The maximum atomic spin moment of films that contain palladium and the search for a target value

We searched 9 films that contain palladium for one with a maximum atomic spin moment of 0.9 μB, within 0.1 μB. Each candidate was calculated in turn with PW91 in SIESTA 5.4.2. We took the structures from earlier relaxations with PBEsol.

The candidates and their density of states near the Fermi level, taken from earlier calculations, are given below.

```
candidate           crystal structure                     film  DOS within 0.2 eV of the Fermi level (states/eV per atom)
InCo3Ni3Pd2(11-20)                  –   8 Å, In at the surface                                                       1.22
Co6Pd(100)                       C2/m                   11.7 Å                                                       1.15
FeCo3Ni3Pd2(11-20)                  –   8 Å, Fe at the surface                                                       1.14
NiPd(10-10)                      R-3m                    6.1 Å                                                       1.51
MnPdTe2(11-20)                  P-3m1                    4.1 Å                                                       0.66
Co3Ni3Pd2Pt(11-20)                  –   8 Å, Pt at the surface                                                       1.22
MnFeNiPd(110)                    P4mm                    7.6 Å                                                       0.73
CoNiPd(11-20)                       –   8 Å, Pd at the surface                                                       1.16
FeCoPd(0001)                        –  12 Å, Pd at the surface                                                       0.80
```

Earlier results for films that contain palladium show that those with a higher density of states near the Fermi level mostly have a smaller maximum atomic spin moment. We used this to guide the choice. We began with Co6Pd(100), which gives 2.0 μB. The result exceeds the target. NiPd(10-10), with its higher density of states near the Fermi level of 1.51 states/eV per atom, gives 0.9 μB. This is the crystal that was sought.